This section determines the biaxial strain in the (0001) plane at which the volume per atom of GaP (R-3m) reaches 21.63 Å³, within 0.09 Å³. The question is answered by calculations with PBE in GPAW 26.7.0. The set of permitted settings comprises 0, +1.2, +2.4 and +3.6 % and nothing beyond these.

The search begins at +3.6 %, where the result is 22.74 Å³. It is known that stretching a crystal usually gives it more volume. As the value at this stage is too high, the search proceeds to +1.2 %, which gives 21.85 Å³. The last run approached the target but did not reach it. Continuing in the same direction, a calculation at 0 % returns 21.42 Å³. No available setting reproduces the target of 21.63 Å³ within the tolerance. It lies between the results for the neighbouring settings 0 % and +1.2 %, of which 0 % comes closer, giving 21.42 Å³. A straight line through the two results reaches the target at approximately +0.6 %.